**Finding the share of Cl replaced by F that gives YCl (single layer) a desired work function**

At which share of Cl replaced by F does the work function of YCl (single layer) come to 3.9 eV, within 0.1 eV? We settle this by calculations with PBEsol in VASP 6.6.1. The geometries used here come from an earlier relaxation with PBE. Calculations are available only at the following settings: 0, 50, 75 and 100 %.

A first calculation at 100 % yields 3.1 eV.

The opening run was placed at the edge of the range of settings. Its result fell short of the target, which leaves only the settings on one side to explore. Moving to 50 % gives 3.9 eV.

With that, the target is met within the tolerance, and the search ends.